Target strain normal to the plane for AlGa3O6 (R3) through adjustment of the biaxial strain in the (0001) plane

Using PBE+D3 in CP2K 2026.2, we look for the biaxial strain in the (0001) plane at which the strain normal to the plane of AlGa3O6 (R3) equals -0.6 % to within 0.1 %. For this question the available settings are -2, -1, +1 and +2 %. Intermediate values cannot be run.

Our starting point is -2 %, which gives 1.4 %. The result so far is too high, and a crystal that is stretched in a plane usually gets thinner across it. On that basis the search continues with -1 %, which returns 0.7 %. From the last two runs, a linear estimate gives about +0.9 %. At +1 %, the nearest available setting, the result is -0.6 %. That is close enough to the target of -0.6 %, and the search stops after three runs.